Aim: find the biaxial strain in the (110) plane at which the mean nearest-neighbour distance of C (Ia-3) reaches 1.439 Å, within 0.001 Å. Calculations with r2SCAN in VASP 6.6.1 answer this. Calculations can be done at -2.4, -1.2, 0, +1.2 and +2.4 % and at no other setting.

First run at 0 %. Result: 1.450 Å. The value so far is too high. Since stretching a crystal usually moves its atoms apart, the next setting is -2.4 %. It gives 1.439 Å. This lies within the tolerance. The search is complete after two runs.